Among 12 crystals that contain oxygen, we look for an elastic constant C44 of 30.95 GPa, within 2.00 GPa. Calculations with MACE-MPA-0 in MACE 0.3.16 handle one candidate at a time.

The following table shows the formation energy of each candidate. These values come from earlier calculations.

\begin{tabular}{lr}
\hline
candidate & formation energy (eV/atom) \\
\hline
Mg4SiGeO8 (P3m1) & -2.67 \\
AlIn3Cd2O8 (R-3m) & -1.82 \\
Sc2AlRuO6 (R-3) & -2.74 \\
Sr2AgIO6 (Fm-3m) & -1.58 \\
BaTaO3 (cubic perovskite) & -3.00 \\
TiZnAg2O4 (P-3m1) & -1.43 \\
Mg3ZnO4 (R-3m) & -2.48 \\
BaSrTi2O6 (Fm-3m) & -3.25 \\
NaTiSnBiO6 (R3) & -2.12 \\
LaSc2AlO6 (R3) & -3.42 \\
Ca2HgB2O6 (R-3m) & -2.36 \\
Ba3Hf2PbO9 (P4/mmm) & -2.96 \\
\hline
\end{tabular}

Earlier results for crystals that contain oxygen show a pattern. Those with a higher formation energy mostly have a lower elastic constant C44. That helps steer the search.

First up is Mg4SiGeO8, with a result of 65.25 GPa. This is above the target. A candidate with a higher formation energy should help, and AlIn3Cd2O8 has one, at -1.82 eV/atom. Its result is 45.16 GPa. The result is too high. The next pick is TiZnAg2O4, with a higher formation energy of -1.43 eV/atom. It returns 17.73 GPa. A linear estimate from the last two results points to a formation energy near -1.62 eV/atom. The closest remaining candidate is Sr2AgIO6, with -1.58 eV/atom. Its result is 23.44 GPa. What the search needed was a crystal with a formation energy between -1.82 eV/atom and -1.58 eV/atom. Both the results so far and the rule guiding the search point to that range. Among the candidates not yet tried, none lies inside it. Sr2AgIO6 came nearest, with 23.44 GPa.